Which of the films that contain oxygen has the wanted ionisation energy

This entry searches 14 films that contain oxygen for one with an ionisation energy of 5.52 eV, allowing 0.20 eV. I calculate candidates in turn with PBE+D3, using CP2K. The structures used here come from earlier relaxations with PBE.

Below, the candidates are listed with their band gap, taken from earlier calculations.

\begin{tabular}{lrrr}
\hline
candidate & crystal structure & film & band gap (eV) \\
\hline
SrSnO3(001) & Pnma & 11.6 Å & 1.1 \\
MgSnO2(100) & P4/nmm & 9.3 Å & 1.1 \\
Si5Se2O8(001) & – & 9 Å, Se at the surface & 2.4 \\
AlPO4(001) & P2\_1 & 4.5 Å & 5.5 \\
KClO4(001) & Pnma & 3.7 Å & 5.4 \\
SnCO4(100) & I-4 & 9.7 Å & 2.0 \\
Na2BiSbO4(100) & C2 & 8.8 Å & 1.8 \\
Mg3Zn2O5(100) & C2/m & 8.7 Å & 0.0 \\
LaLuO3(11-20) & P3m1 & 7.5 Å & 2.8 \\
Ga2O3(10-11) & R-3c & 8.4 Å & 1.8 \\
Zn3Te2O(10-10) & – & 11 Å, O at the surface & 0.6 \\
CuBiSeO(100) & P4/nmm & 4.0 Å & 0.4 \\
Si5Te2O8(001) & – & 9 Å, Te at the surface & 1.5 \\
NaLaO2(110) & I4\_1/amd & 5.1 Å & 1.0 \\
\hline
\end{tabular}

The choice is guided by earlier results for films that contain oxygen. In these, crystals with a larger band gap mostly also have a higher ionisation energy.

I start with CuBiSeO(100), which gives 3.99 eV.

The result is below the target. I turn to a crystal with a larger band gap, SnCO4(100) (2.0 eV), which gives 8.44 eV.

A straight line through the last two results puts the target at a band gap of about 1.0 eV. Of those left, NaLaO2(110) comes nearest (1.0 eV). It gives 2.91 eV.

The last two results, on a straight line, call for a band gap near 1.5 eV. Si5Te2O8(001) comes closest with 1.5 eV and gives 5.56 eV.

That matches the target of 5.52 eV, and the search stops after four runs.